**Finding the pressure that gives LiZr2BiSe6 (Pmm2) a chosen volume per atom**

At what pressure does the volume per atom of LiZr2BiSe6 (Pmm2) reach 27.437 Å³, to within 0.060 Å³? We answer this with PBEsol calculations in GPAW 26.7.0. Since calculations could be done at 0, 0.5, 1, 1.5 and 2 GPa only, the question must be answered among these values.

A first calculation at 0 GPa yields 28.393 Å³. The value so far is too high. Since pressure lowers the volume per atom, the next setting to try is 0.5 GPa, which gives 28.067 Å³.

The linear estimate from the last two runs is about 1.47 GPa. The nearest setting we can use is 1.5 GPa, giving 27.476 Å³. Since this is within the tolerance of the target value, the search is complete after three runs.